The task is to find, among 12 crystals that contain boron, a crystal with an estimated Vickers hardness of 9.29 GPa, within 0.40 GPa. The estimated Vickers hardness is computed for one candidate after another, using PET-MAD-S 1.6 in UPET. Earlier calculations give the bulk modulus of each candidate. The table below lists these values.

| candidate | structure | bulk modulus (GPa) |
|---|---|---|
| InBAsP | R3m | 74.9 |
| AlB6P7 | R3m | 150.3 |
| GaInBSb3 | Imm2 | 57.8 |
| AlB2P3 | I-4m2 | 126.6 |
| GaB2P3 | I-4m2 | 135.0 |
| BSi2As | I-42d | 106.6 |
| Al2InBAs4 | P3m1 | 73.4 |
| AlB2As3 | I-4m2 | 98.8 |
| Al2GaIn2B3P8 | Pm | 95.4 |
| GaBP2 | P-4m2 | 117.5 |
| InBSb2 | P-4m2 | 61.6 |
| InBSbAs | R3m | 66.1 |

Earlier results give us a guide for crystals that contain boron. The bulk modulus and the estimated Vickers hardness mostly rise together in them. So a higher bulk modulus points to a higher estimated Vickers hardness. A first calculation for GaInBSb3 yields an estimated Vickers hardness of 4.63 GPa. The result falls short of the target. The next candidate should have a higher bulk modulus. We take AlB2As3, whose bulk modulus is 98.8 GPa, and obtain 11.66 GPa. A linear estimate from the last two results suggests a bulk modulus of about 85.0 GPa. Among those left, InBAsP is nearest, at 74.9 GPa. Its result is 5.68 GPa. A straight line through the last two results puts the target at a bulk modulus of about 89.3 GPa. Of the remaining crystals, Al2GaIn2B3P8 comes nearest, with 95.4 GPa. It gives 9.23 GPa. This is within the tolerance. So this crystal is the one we were looking for.